Using VASP 6.6.1 at the PBE level, we looked for a crystal among 12 films with (11-20) faces that contain sulfur whose electron affinity is 3.73 eV, within 0.03 eV, one calculation at a time.

The band gap of each candidate is already known from earlier calculations:

```json
[
  {"candidate": "ZnHgSeS(11-20)", "crystal structure": "P3m1", "film": "6.2 Å", "band gap (eV)": 1.6},
  {"candidate": "Cd5Te4S(11-20)", "crystal structure": "R3m", "film": "9.2 Å", "band gap (eV)": 1.4},
  {"candidate": "InAgS2(11-20)", "crystal structure": "R-3m", "film": "7.6 Å", "band gap (eV)": 2.6},
  {"candidate": "AgBiS2(11-20)", "crystal structure": "R-3m", "film": "8.1 Å", "band gap (eV)": 1.0},
  {"candidate": "InCuSeS(11-20)", "crystal structure": "P3m1", "film": "6.0 Å", "band gap (eV)": 0.4},
  {"candidate": "Cu3AuSO(11-20)", "crystal structure": "R3m", "film": "6.6 Å", "band gap (eV)": 1.0},
  {"candidate": "Zn3Cd2SeS4(11-20)", "crystal structure": "R3m", "film": "8.0 Å", "band gap (eV)": 2.0},
  {"candidate": "KLuS2(11-20)", "crystal structure": "R-3m", "film": "8.0 Å", "band gap (eV)": 2.6},
  {"candidate": "Li5Ga5Te8S2(11-20)", "crystal structure": "–", "film": "11 Å, S at the surface", "band gap (eV)": 0.8},
  {"candidate": "Zn2SeS(11-20)", "crystal structure": "P3m1", "film": "9.9 Å", "band gap (eV)": 2.1},
  {"candidate": "MgCdS2(11-20)", "crystal structure": "R-3m", "film": "3.8 Å", "band gap (eV)": 1.6},
  {"candidate": "Y4CdAs4S(11-20)", "crystal structure": "R3m", "film": "4.5 Å", "band gap (eV)": 0.9}
]
```

Going by earlier results for films with (11-20) faces that contain sulfur, candidates with a larger band gap should mostly have a smaller electron affinity, so the choice is made on that basis.

The first candidate is Zn3Cd2SeS4(11-20), with an electron affinity of 4.08 eV. That is too high, so next is a crystal with a larger band gap: KLuS2(11-20), at 2.6 eV. It gives 2.09 eV. A linear estimate from the last two points suggests a band gap near 2.1 eV. The closest remaining candidate is Zn2SeS(11-20), at 2.1 eV, giving 3.75 eV. So this is the one, and the search is complete after three runs.